**Band gap of crystals that contain gallium: search for a target value**

Calculations with SCAN in VASP 6.6.1 determine the band gap of 16 crystals that contain gallium, one at a time, until one comes to 3.22 eV, within 0.10 eV. The crystal structures were relaxed beforehand with PBEsol. The table lists the known mean atomic mass of every candidate.

```
candidate   structure  mean atomic mass (u)
GaAlAs2        Pmn2_1                  61.6
Ga2O3            C2/m                  37.5
K2GaAgF6        Fm-3m                  37.0
CaGaTlN2           Cm                  68.4
Al3Ga2BN6        P31m                  26.3
GaCuS2          I-42d                  49.3
Al3GaAsP3         R3m                  39.8
AlGaIn2S6       P-6m2                  51.9
MgGa6Co6       P6/mmm                  61.2
GaInSbAs         C2/m                  95.3
GaCdAgPt        F-43m                 121.3
Ga2InBi2P       I-4m2                 117.2
YAlGaBiO6          R3                  49.1
V3Ga            Pm-3n                  55.6
Al2Ga3InN6       P3m1                  38.5
Ga2CdGeN4         I-4                  47.6
```

Among crystals that contain gallium, a higher mean atomic mass has mostly gone with a smaller band gap in earlier results. The search uses this to pick the next candidate. The first candidate is GaCdAgPt, with a band gap of 0.00 eV. The result falls short of the target. YAlGaBiO6, whose mean atomic mass is lower at 49.1 u, follows and gives 3.25 eV. This crystal meets the target of 3.22 eV, so the search stops here.